# Exercise: a search through crystals of three elements for a chosen effective electron mass

Using PBE in SIESTA, we look for a crystal with an effective electron mass of 0.08 mₑ, within 0.02 mₑ, among 10 crystals of three elements. The candidates are calculated one by one. For each candidate, the minimum direct gap is known from earlier calculations, as shown in the table.

| candidate | structure | minimum direct gap (eV) |
|---|---|---|
| GeSnC14 | Amm2 | 1.9 |
| K5ICl4 | P4/mmm | 4.0 |
| Ta3SbO10 | Pm | 1.5 |
| KYF4 | R-3m | 7.2 |
| Ga5AsP4 | I-4m2 | 1.2 |
| InAlN2 | Cm | 1.2 |
| Li2GeO3 | Cmc2_1 | 3.4 |
| Mg5SeS4 | R3m | 2.6 |
| Zn5Cd3S8 | P3m1 | 1.4 |
| Y2Si2O7 | C2/m | 4.9 |

We pick candidates with one trend in mind. In earlier results for crystals of three elements, a larger minimum direct gap mostly came with a larger effective electron mass. Our first run is for Li2GeO3, which gives 0.53 mₑ. We need a lower result, which points to a smaller minimum direct gap. Ga5AsP4, with 1.2 eV, gives 0.08 mₑ. That is close enough to the target of 0.08 mₑ, so the search ends with this crystal after two runs.